To find which of 9 crystals that contain titanium reaches a density of 4.174 g/cm³ (within 0.200 g/cm³), candidates were run one by one with PW91 in SIESTA.

Already available for all candidates is the mean atomic mass, shown below.

```json
[
  {"candidate": "Ti4VCN4", "structure": "R3m", "mean atomic mass (u)": 31},
  {"candidate": "TiRh3", "structure": "Cu3Au type", "mean atomic mass (u)": 89},
  {"candidate": "CaTiO3", "structure": "cubic perovskite", "mean atomic mass (u)": 27},
  {"candidate": "TiNi", "structure": "CsCl type", "mean atomic mass (u)": 53},
  {"candidate": "TiO2", "structure": "P4_2/mnm", "mean atomic mass (u)": 27},
  {"candidate": "ZrTi3O8", "structure": "Cm", "mean atomic mass (u)": 30},
  {"candidate": "HfTiN", "structure": "Pmn2_1", "mean atomic mass (u)": 80},
  {"candidate": "HfTiO4", "structure": "I4_1/a", "mean atomic mass (u)": 48},
  {"candidate": "BaSrTi2O6", "structure": "I4mm", "mean atomic mass (u)": 42}
]
```

As earlier results for crystals that contain titanium show, a higher mean atomic mass usually means a higher density. Candidates are chosen with this in mind.

First up is TiRh3, at 10.356 g/cm³. Too high. Moving to a lower mean atomic mass, the next candidate is ZrTi3O8 (30 u), which gives 4.040 g/cm³. Target of 4.174 g/cm³ met. This crystal is the one the search was after.